The question is which pressure brings the mean nearest-neighbour distance of NiPdPt2Si4 (Pm) to 2.360 Å, within 0.001 Å. It is answered with PBEsol in VASP. The data set covers 0, 2, 4 and 8 GPa and no other settings.

At 2 GPa, the first run gives 2.366 Å. The current value is too high. The next setting is 4 GPa, because pressure usually brings the atoms closer together. The result is 2.360 Å. The result is within the tolerance, so no further run is needed.